## Finding the strain along the line at right angles to a shortest lattice vector under uniaxial stress that gives HfTiTe2Se2 (single layer) a desired mean nearest-neighbour distance

Calculations with PBE in CP2K 2026.2 are used to determine the strain along the line at right angles to a shortest lattice vector under uniaxial stress at which HfTiTe2Se2 (single layer) reaches a mean nearest-neighbour distance of 2.679 Å, allowing a deviation of 0.001 Å. Calculations are available only at -1.2, 0, +1.2 and +2.4 %, so the answer can be given only in terms of these settings.

Starting at 0 %, the first run returns 2.684 Å. The value obtained so far is too high, and since stretching a crystal usually moves its atoms apart, the next run was placed at -1.2 %, which gave 2.679 Å. The result is thus within the tolerance, which concludes the search after two runs.